## A target ionisation energy among films that contain indium

Sought: a crystal among 11 films that contain indium with an ionisation energy of 5.8 eV, to within 0.1 eV. Calculations use r2SCAN in VASP 6.6.1, one candidate after another.

Earlier calculations supply the band gap for all candidates, which are listed here.

```
candidate,crystal structure,film,band gap (eV)
InN(10-10),wurtzite,9.3 Å,0.47
InAgSe2(110),I-42d,13.1 Å,1.16
AlInAsP(100),Pmn2_1,4.1 Å,2.21
GaIn3Te4(100),I-42m,12.4 Å,0.50
AlGaInAs3(11-20),P3m1,4.1 Å,2.05
Ga2In2AsN3(11-20),R3m,3.5 Å,1.95
Sc4InN5(010),Immm,9.0 Å,1.13
In5AsP3N(010),Imm2,8.2 Å,0.58
Al2GaIn2P5(11-20),R3m,4.0 Å,2.37
Al2InPN2(11-20),P3m1,6.9 Å,0.82
InCl(100),Cmcm,6.4 Å,2.07
```

Within films that contain indium, band gap and ionisation energy mostly rise together in earlier results, with a larger band gap giving a higher ionisation energy. This guides which candidate comes next.

Calculated first, GaIn3Te4(100) gives an ionisation energy of 5.2 eV. That is too low, so a crystal with a larger band gap comes next: Sc4InN5(010), with 1.13 eV. It gives 4.0 eV. Contrary to the rule of thumb, Sc4InN5(010) lands further from the target. Band gap alone does not decide the outcome, and the search continues. Since the value is too low, Al2GaIn2P5(11-20) follows, with its larger band gap of 2.37 eV. The result is 6.0 eV. A linear estimate puts the target near a band gap of 2.25 eV, so AlInAsP(100), the nearest remaining at 2.21 eV, comes next. The result is 5.8 eV. Its result matches the target of 5.8 eV within the tolerance, and the search stops after four runs.